Among 11 crystals of space group P4/mmm, I looked for one with a maximum zone-centre phonon frequency without LO shift of 324.81 cm⁻¹ within 20.00 cm⁻¹, calculating the maximum zone-centre phonon frequency without LO shift with PET-OMAD-S in UPET for one candidate at a time.

The following table gives the previously calculated volume per atom for each candidate.

| candidate | volume per atom (Å³) |
|---|---|
| Ta2Al5Pt | 15.758 |
| LaMg4Si3 | 20.969 |
| ZrTi2PbS6 | 19.478 |
| NaLiLa2Se4 | 26.777 |
| Cd2AsH | 17.800 |
| TiIn | 18.449 |
| VInPb2O6 | 12.912 |
| NaLiBr2 | 22.776 |
| TiNbAl2Ru4 | 13.989 |
| RbPbI2Br | 45.645 |
| SiH2Se | 13.472 |

The choice of candidates was guided by earlier results for crystals of space group P4/mmm, in which a larger volume per atom was mostly accompanied by a lower maximum zone-centre phonon frequency without LO shift.

My first calculation was for NaLiLa2Se4, giving 170.24 cm⁻¹. This is too low, so I turned to a crystal with a smaller volume per atom: NaLiBr2, whose volume per atom is 22.776 Å³. It gave 319.43 cm⁻¹. This crystal is therefore the one I was looking for.